What pressure brings the lattice parameter c of Si3C (P-4m2) to a target value

The question is at which pressure the lattice parameter c of Si3C (P-4m2) reaches 4.946 Å, within 0.003 Å. I answered it with calculations using LDA in SIESTA. The available runs are at 0, 3, 6 and 9 GPa, and computing at any other setting was not possible.

A first run at 0 GPa yields 4.997 Å. Given that pressure usually shortens the lattice parameters and that the result is too high, 3 GPa is next. That run returned 4.968 Å.

The last two results, joined by a straight line, hit the target at roughly 5.3 GPa. So next is 6 GPa, giving 4.944 Å. That is within tolerance of the target, so the search stops here.